# What pressure brings Bi4AsBrO4 (C2/m) to the wanted lattice parameter a

At which pressure does the lattice parameter a of Bi4AsBrO4 (C2/m) reach 12.846 Å, within 0.008 Å? Calculations with PBE in Quantum ESPRESSO answer this. Only the settings 0, 0.5, 1 and 2 GPa are available for the runs, so the answer has to be one of these.

A first run is made at 0 GPa, and it gives 12.928 Å.

It is known that pressure usually shortens the lattice parameters. Since the value so far is too high, this points the search toward 1 GPa, and that setting gives 12.846 Å.

Since this value lies within the tolerance, no further run is needed.